**Progress on screening crystals that contain manganese by mean nearest-neighbour distance**

Among 15 crystals that contain manganese, we are looking for a mean nearest-neighbour distance of 2.14 Å, within 0.03 Å, calculating one candidate after another with SevenNet-l3i5 in SevenNet.

Below is the mean atomic mass for every candidate, known before the search starts.

```json
[
  {"candidate": "ScMnO3 (P6_3/mmc)", "mean atomic mass (u)": 29.6},
  {"candidate": "MnS2 (Pa-3)", "mean atomic mass (u)": 39.7},
  {"candidate": "MnCoNi6 (Amm2)", "mean atomic mass (u)": 58.3},
  {"candidate": "MnAg (CsCl type)", "mean atomic mass (u)": 81.4},
  {"candidate": "MnSbO3 (P6_3/mmc)", "mean atomic mass (u)": 44.9},
  {"candidate": "Mn3Zn4Pt (Cmmm)", "mean atomic mass (u)": 77.7},
  {"candidate": "CaMn5S6 (C2/m)", "mean atomic mass (u)": 42.3},
  {"candidate": "TiV3Mn4B4 (Amm2)", "mean atomic mass (u)": 38.6},
  {"candidate": "Mn3Zn2Au (P-3m1)", "mean atomic mass (u)": 82.1},
  {"candidate": "MnCoB8 (P2/m)", "mean atomic mass (u)": 20.0},
  {"candidate": "VMnB2O6 (R-3)", "mean atomic mass (u)": 22.3},
  {"candidate": "Mn2ZnS4 (spinel)", "mean atomic mass (u)": 43.4},
  {"candidate": "Mn2Co4HgGe (R-3m)", "mean atomic mass (u)": 77.4},
  {"candidate": "MnCo (WC type)", "mean atomic mass (u)": 56.9},
  {"candidate": "SrMn2P2 (P-3m1)", "mean atomic mass (u)": 51.9}
]
```

Among crystals that contain manganese, a higher mean atomic mass has mostly gone with a larger mean nearest-neighbour distance in earlier results, so that is our guide here. Starting with MnCo, we get a mean nearest-neighbour distance of 2.42 Å. Too high. Going to a lower mean atomic mass, we tried MnS2 (39.7 u) and got 2.29 Å. The value is too high, so we went for ScMnO3, which has a lower mean atomic mass of 29.6 u. It gives 1.99 Å. The straight line through the last two results reaches the target at a mean atomic mass of about 34.7 u, so TiV3Mn4B4, with 38.6 u, is next. It comes out at 2.15 Å. So this is the crystal we were looking for, and the search ends after four runs.